This search looks for the biaxial strain in the (001) plane that gives Al2Ni3Pt3 (Pmmm) a density of 12.73 g/cm³ ± 0.01 g/cm³. The runs are made with PET-OMat-S in UPET. The available settings are limited to 0, +0.8, +1.6 and +2.4 %.

At 0 %, the first calculation gives 12.81 g/cm³.

So far the value is too high. It is known that stretching a crystal usually lowers its density. This points to +0.8 % as the next setting. The result is 12.72 g/cm³.

This is within the tolerance. The search ends.

Interpolated between the runs, the setting for exactly 12.73 g/cm³ is about +0.711 %.